**Looking for the strain along [001] under uniaxial stress that gives Fe2NiRh (P4/mmm) the wanted uniaxial stress**

At which strain along [001] under uniaxial stress does the uniaxial stress of Fe2NiRh (P4/mmm) come to -1.4 GPa, give or take 0.3 GPa? We answer this with PBE runs in VASP. The available settings are limited to -1.5, -0.75, +0.75 and +1.5 %, and the answer must be sought among these.

At +0.75 % the first run comes out at 1.3 GPa. With the value too high and knowing that more stretching needs more tensile stress, we step over to -0.75 %. That run gives -1.5 GPa. Close enough to -1.4 GPa, so we're done.